**Finding the strain along [001] under uniaxial stress that gives VMo4Si10 (I4/mmm) a desired uniaxial stress**

Using UPET 0.3.1 with PET-OMAD-S, we looked for the strain along [001] under uniaxial stress at which VMo4Si10 (I4/mmm) attains a uniaxial stress of 3.3 GPa, accepting results within 0.7 GPa. Runs are available at -1.6, -0.8, +0.8 and +1.6 % and at no other settings.

At -1.6 %, the starting point, the result is -7.2 GPa. The value so far is too low. Since more stretching needs more tensile stress, the next run moved to -0.8 %, which gave -3.4 GPa.

The linear estimate based on the last two runs is about +0.61 %. Running at +0.8 %, the nearest setting on offer, gives 3.3 GPa. This meets the target of 3.3 GPa within the tolerance, which concludes the search.

The runs are gathered below, in the same order in which they were performed.

| strain (%) | uniaxial stress (GPa) |
|---|---|
| -1.6 | -7.2 |
| -0.8 | -3.4 |
| 0.8 | 3.3 |